### Finding a crystal with the wanted mean nearest-neighbour distance among crystals that contain hydrogen

Which of these 12 crystals that contain hydrogen has a mean nearest-neighbour distance of 1.1516 Å, within 0.0080 Å? I calculated the mean nearest-neighbour distance with r2SCAN+D3(BJ) in the unnamed plane-wave code, one candidate at a time. I had the mean atomic mass for every candidate beforehand. Here it is:

```
candidate        structure  mean atomic mass (u)
H4C9N2O               C2/m                    10
PH2SeC8F3              P-1                    18
H16Se2C11              P-1                    11
SnH9C3Cl            P2_1/m                    14
Te2H16C11              P-1                    14
TeH3C4              P2_1/c                    22
SiH22C16Br6N2F2        P-1                    16
H3C4N                  P-1                     8
H4CN2O                Pnma                     8
TeH4CN2             P2_1/c                    21
ZnSi2H6             P2_1/c                    14
H11C19              P2_1/c                     8
```

For crystals that contain hydrogen, earlier results point to a pattern: a higher mean atomic mass usually comes with a larger mean nearest-neighbour distance. That is what I went by here. The search starts at H4C9N2O, whose mean nearest-neighbour distance is 1.2011 Å. Above the target, so I went to a lower mean atomic mass. H3C4N (8 u) gives 1.1545 Å. This crystal is the match, and the search is finished after two runs.